Target: a formation energy of -0.92 eV/atom, with a tolerance of 0.07 eV/atom. Candidates: 10 crystals of space group Pmm2. Each is calculated in turn with PBE in GPAW 26.7.0.

For each candidate, the volume per atom from earlier calculations is listed here.

\begin{tabular}{lr}
\hline
candidate & volume per atom (Å³) \\
\hline
HfTiPb2S6 & 26.0 \\
BaSn2PbO6 & 14.4 \\
NaYSO & 23.2 \\
HfTi2MoSi4 & 15.6 \\
AlIn3As4 & 27.8 \\
Hf2SeN & 16.0 \\
Al2In2Sb3P & 30.2 \\
ZrTiH2 & 11.5 \\
HfTiTa2Si4 & 16.3 \\
SrCaTi2O6 & 12.3 \\
\hline
\end{tabular}

Earlier results for crystals of space group Pmm2 point to a trend. A larger volume per atom mostly comes with a higher formation energy, so we pick candidates accordingly.

The calculation for Al2In2Sb3P, our first candidate, gives a formation energy of -0.19 eV/atom. The value is above the target. A smaller volume per atom is therefore sought, and NaYSO (23.2 Å³) is calculated next, giving -2.09 eV/atom. A linear estimate based on the last two results gives a volume per atom of about 27.5 Å³. The closest remaining candidate, AlIn3As4 with 27.8 Å³, gives -0.30 eV/atom. Drawing a straight line through the two latest results gives a volume per atom of about 26.2 Å³. We take HfTiPb2S6, at 26.0 Å³ the closest of those left, and get -0.96 eV/atom. This is the crystal we were looking for, so the search ends here.